Calculations with TPSS in VASP 6.6.1 were made for one candidate after another, to find among 12 crystals that contain gallium one with a band gap of 0.83 eV within 0.10 eV. Before these calculations, all structures had been relaxed using PBEsol. For all candidates, the mean atomic mass had been known in advance:

\begin{tabular}{lr}
\hline
candidate & mean atomic mass (u) \\
\hline
AlGa2InS6 (R3) & 47.4 \\
GaCd2AgS4 (Pmn2\_1) & 66.3 \\
GaAuTeSe (R3m) & 118.3 \\
Sc2GaInO6 (Cm) & 37.0 \\
Ga3InSbAs3 (Amm2) & 83.8 \\
GaB3P2N2 (P3m1) & 24.0 \\
Al3GaO6 (R3) & 24.7 \\
Al3GaP4 (P-43m) & 34.3 \\
Al4GaSb5 (R3m) & 78.6 \\
ZnGa2Ni (P-3m1) & 65.9 \\
AlGaSbN (Pmm2) & 58.1 \\
YAl2GaN4 (P-42m) & 33.6 \\
\hline
\end{tabular}

The choice of candidates followed earlier results for crystals that contain gallium, in which a higher mean atomic mass mostly came with a smaller band gap.

The search started with Ga3InSbAs3, for which the result was 0.00 eV. Since the value was below the target, the search moved to a lower mean atomic mass with GaCd2AgS4, at 66.3 u, which gave 1.30 eV. A linear estimate from the last two results placed the target near a mean atomic mass of 72.6 u. The closest remaining candidate was Al4GaSb5, at 78.6 u, which gave 0.81 eV. The result matched the target of 0.83 eV within the tolerance, so this crystal was the one sought.